For WSiGe (Cmcm), the task is to tune the thickness of a film with (001) faces until the surface energy is 1.91 J/m² to within 0.01 J/m². The calculations were done with PBE in VASP. Keep in mind that runs are only possible at 4.6, 7, 9.3 and 11.6 Å, so the answer has to be one of those settings.

The first setting tried is 4.6 Å, which gives 1.79 J/m². Since the first run used an extreme setting and its value was too low, the search can only move one way from there. The next run, with 7 Å, gave 1.84 J/m².

Still not there, though the change went the right way. The next run, at 9.3 Å, gives 1.87 J/m². The value moved towards the target without reaching it, so 11.6 Å, further along, is next. It comes out at 1.90 J/m². Good enough, as it's inside the tolerance, and the search ends there.